Among 13 crystals of space group P-6m2 that contain palladium, we look for one whose elastic constant C44 is 49 GPa, to within 2 GPa. Each candidate is calculated separately with SevenNet-l3i5, using SevenNet 0.13.0. For reference, we list the formation energy of each candidate. These values come from earlier calculations.

\begin{tabular}{lr}
\hline
candidate & formation energy (eV/atom) \\
\hline
Pd4GePb & -0.3067 \\
AgAu2Pd & -0.0557 \\
PdIrRe6 & -0.1463 \\
Fe5Pd & 0.0138 \\
TiPd4Ge & -0.5549 \\
EuAl9NiPd & -0.4198 \\
Co12PdIr3 & 0.0352 \\
Pd2IrRuGe2 & -0.1883 \\
Ni5Pd & 0.0513 \\
PdPt5 & 0.0142 \\
CoPd2RuGe2 & -0.2062 \\
Ni2Pd & 0.0696 \\
Co5Pd & 0.0149 \\
\hline
\end{tabular}

The choice is guided by what earlier results show for crystals of space group P-6m2 that contain palladium. Within this group, a higher formation energy mostly comes with a higher elastic constant C44. We begin with Pd2IrRuGe2, which gives 4 GPa. This is too low, so we turn to a crystal with a higher formation energy: Ni5Pd, whose formation energy is 0.0513 eV/atom. It gives 59 GPa. The last two results give a linear estimate. The target should lie at a formation energy of about 0.0077 eV/atom. Among those left, Fe5Pd is closest at 0.0138 eV/atom. It yields 49 GPa. This crystal is the one we were looking for, so the search ends here.